Setting the minimum optical phonon frequency of AlSb (zinc blende) through control of biaxial strain in the (110) plane

For AlSb (zinc blende), the biaxial strain in the (110) plane is sought at which the minimum optical phonon frequency comes to 313.3 cm⁻¹, with a tolerance of 0.8 cm⁻¹. Each run uses PBEsol as implemented in the unnamed code. The available runs are restricted to the settings -1.5, -0.75, +0.75 and +1.5 %.

A first calculation at +0.75 % gives 305.9 cm⁻¹. The value is too low, but one run alone does not indicate the direction of change, so a second run follows at +1.5 %, giving 300.5 cm⁻¹. A linear estimate from the last two runs places the target near −0.28 %. The closest setting available, −0.75 %, yields 313.5 cm⁻¹. This meets the target within the tolerance, and the search is concluded.